The question is which of 10 crystals that contain yttrium reaches a density of 6.20 g/cm³ within 0.10 g/cm³. Each candidate gets its own PET-OMAD-S calculation in UPET.

I already have the mean atomic mass for all candidates, as follows.

```json
[
  {"candidate": "YPO4", "structure": "I4_1/amd", "mean atomic mass (u)": 30.6},
  {"candidate": "YRu3Si2", "structure": "P6/mmm", "mean atomic mass (u)": 74.7},
  {"candidate": "YScGaN3", "structure": "I4mm", "mean atomic mass (u)": 40.9},
  {"candidate": "YF3", "structure": "P-3m1", "mean atomic mass (u)": 36.5},
  {"candidate": "Y2CdSe4", "structure": "spinel", "mean atomic mass (u)": 86.6},
  {"candidate": "YScAlN3", "structure": "P2/m", "mean atomic mass (u)": 33.8},
  {"candidate": "YAg2", "structure": "I4/mmm", "mean atomic mass (u)": 101.5},
  {"candidate": "YSc2AlN4", "structure": "I4/mmm", "mean atomic mass (u)": 32.7},
  {"candidate": "Y9ScIn2N12", "structure": "C2/m", "mean atomic mass (u)": 51.8},
  {"candidate": "YAl2Ni", "structure": "P4/mmm", "mean atomic mass (u)": 50.4}
]
```

Earlier results for crystals that contain yttrium show that those with a higher mean atomic mass mostly have a higher density. I use this to guide the choice. My first calculation is for YRu3Si2. The result is 7.92 g/cm³. Too high, so I move to a lower mean atomic mass and pick YScGaN3 (40.9 u). The result is 5.66 g/cm³. Going by a straight line through the last two results, the target lies near a mean atomic mass of 49.0 u. The closest remaining candidate is YAl2Ni, at 50.4 u, which gives 4.86 g/cm³. The rule of thumb fails for YAl2Ni: the result moved away from the target. Clearly the mean atomic mass is not all that matters. I keep searching. To bring the value up I go to a higher mean atomic mass: Y9ScIn2N12 at 51.8 u gives 6.27 g/cm³. So this is the one, found after four runs.